TaNb5Sb6 (Cm): reaching a target lattice parameter a by varying the share of Sb replaced by Si

Our aim is a lattice parameter a of 12.725 Å for TaNb5Sb6 (Cm), within 0.006 Å, by choosing the share of Sb replaced by Si. We find the right setting through SevenNet-l3i5 calculations done with SevenNet 0.13.0. Keep in mind that runs are possible at 0, 5.56, 8.33 and 16.67 % and at no other settings.

The first run, at 0 %, gives 12.782 Å. Too high at the first, end-of-range setting. That leaves settings on one side only. The next, 8.33 %, gives 12.712 Å. A linear estimate from the last two runs points to about 6.8 %. The nearest setting we can use is 5.56 %, and it gives 12.728 Å. This meets the target: at 5.56 % the value is 12.728 Å, against the target of 12.725 Å. The search took three runs.

To close, the runs are set out below in the sequence in which they were done.

| share replaced (%) | a (Å) |
|---|---|
| 0 | 12.782 |
| 8.33 | 12.712 |
| 5.56 | 12.728 |